Adjustment of pressure to obtain a prescribed transverse speed of sound for CaMg2Bi2 (P-3m1)

The target is a transverse speed of sound of 2.079 km/s for CaMg2Bi2 (P-3m1), with an accepted deviation of 0.004 km/s. The required pressure is found from a series of PBEsol calculations in VASP. Runs are possible at the following settings only: 0, 1, 2 and 4 GPa.

The initial setting is 0 GPa, for which the calculation gives 2.052 km/s. The first run was made at the extreme setting of the range, and the value obtained there was too low. Only settings on one side remain, so 2 GPa is run next. It gives 2.092 km/s. The last two runs are joined by a straight line, which meets the target at roughly 1.4 GPa. A run at 1 GPa, the nearest available setting, yields 2.072 km/s. The search is closed without a setting that meets the tolerance. For 1 GPa and 2 GPa, neighbouring settings, the results enclose the target of 2.079 km/s, but both miss it by more than allowed. 1 GPa gives the closer result, 2.072 km/s. From a linear fit through the two results, about 1.4 GPa is estimated for the target.